We want the density of Al4SbAs3 (P-43m) to be 3.80 g/cm³, within 0.01 g/cm³, and vary the biaxial strain in the (001) plane to get there. The calculations use r2SCAN in the unnamed code. The calculations are limited to -0.75, 0, +0.75 and +1.5 %, and no other settings are possible.

The first run, at +0.75 %, gives 3.83 g/cm³. The value so far is too high. Since stretching a crystal usually lowers its density, the next setting should lie on the side that corrects this, so the next run uses +1.5 %. It gives 3.80 g/cm³. With this, the target 3.80 g/cm³ is met within the tolerance. The search is complete.